Calculations with PBE in SIESTA are used to find the pressure that brings the density of SrMgH4 (Cmc2_1) to 2.670 g/cm³ within 0.020 g/cm³. Only the following settings can be evaluated: 0, 2, 4 and 6 GPa.

An initial run is made at 0 GPa and gives 2.534 g/cm³. At this stage the result is too low. It is known that pressure raises the density. The search therefore moves to 4 GPa, where the value is 2.782 g/cm³.

The linear estimate based on the last two runs is approximately 2.2 GPa. The closest setting that can be used is 2 GPa, and it yields 2.664 g/cm³. This satisfies the tolerance, and the search is concluded.